Which of 14 crystals that contain gallium has an elastic constant C33 of 187.4 GPa, within 10.0 GPa? We calculate the elastic constant C33 for one candidate at a time with MACE-MPA-0 in MACE.

The mean nearest-neighbour distance of every candidate is known from earlier calculations. The table lists them.

| candidate | structure | mean nearest-neighbour distance (Å) |
|---|---|---|
| GaInBi2S6 | P-6m2 | 2.5625 |
| GaIn3As2N2 | P3m1 | 2.2914 |
| AlGaBi2O6 | R3 | 2.0085 |
| SrGaGeH | P3m1 | 2.1370 |
| GdGa3B3 | R3m | 1.9493 |
| Sc2Ga2As3N | I4/mmm | 2.3591 |
| ScGaCu2O4 | P-3m1 | 1.9190 |
| Al2GaInO6 | P-3m1 | 1.9315 |
| Al2GaIn3As6 | P-4m2 | 2.5443 |
| V2Ga2Fe3Co | R3m | 2.4808 |
| AlGa4InSb6 | P3m1 | 2.6953 |
| TiAl2GaO6 | R3 | 1.9128 |
| LaGa2BO6 | R32 | 1.7650 |
| Sc2GaInSe6 | R3 | 2.6277 |

A guide for crystals that contain gallium: when the mean nearest-neighbour distance is larger, the elastic constant C33 is mostly lower. Earlier results show this. The first candidate is TiAl2GaO6. Its elastic constant C33 comes out as 302.5 GPa. Since the value is too high, the next candidate has a larger mean nearest-neighbour distance. That is GaIn3As2N2, with 2.2914 Å. Its result is 134.8 GPa. The last two results, joined by a straight line, point to a mean nearest-neighbour distance of about 2.1727 Å. Nearest among the remaining crystals is SrGaGeH, with 2.1370 Å. Its result is 63.1 GPa. The result for SrGaGeH moved away from the target, against the rule of thumb. So mean nearest-neighbour distance is not all that counts. The search goes on. Since the value is too low, the next candidate has a smaller mean nearest-neighbour distance. That is ScGaCu2O4, with 1.9190 Å. Its result is 347.1 GPa. With a straight line through the last two results, we expect the target near a mean nearest-neighbour distance of 2.0416 Å. We take AlGaBi2O6 (2.0085 Å) and get 188.5 GPa. This crystal fits. No further candidate is needed.